# Screening crystals that contain yttrium for a chosen refractive index

Which of 11 crystals that contain yttrium has a refractive index of 2.3, within 0.1? The search answers this by calculating one candidate at a time with r2SCAN+D3(BJ) in the unnamed plane-wave code.

The table shows the band gap for each candidate. These values were obtained in earlier calculations.

```
candidate         band gap (eV)
Y2O3 (P-3m1)                4.7
BaYSe2F (P4/mmm)            2.0
YScGaN3 (P3m1)              1.2
Ba2YSbO6 (Fm-3m)            4.9
YVO4 (I4_1/a)               3.2
YAl3O6 (R3)                 5.9
LuYIn2O6 (Imm2)             2.7
YScAlN3 (P3m1)              0.7
LaYAl2O6 (R32)              5.1
YScV2O8 (I-4)               2.9
YScInN3 (P3m1)              1.5
```

Within crystals that contain yttrium, the refractive index is mostly lower where the band gap is larger. This rule from earlier results directs the search.

The search starts with YVO4. The result is 2.1.

The target is higher than this. A smaller band gap is needed. BaYSe2F, with 2.0 eV, yields 2.2.

This is within the tolerance. This crystal is the one sought.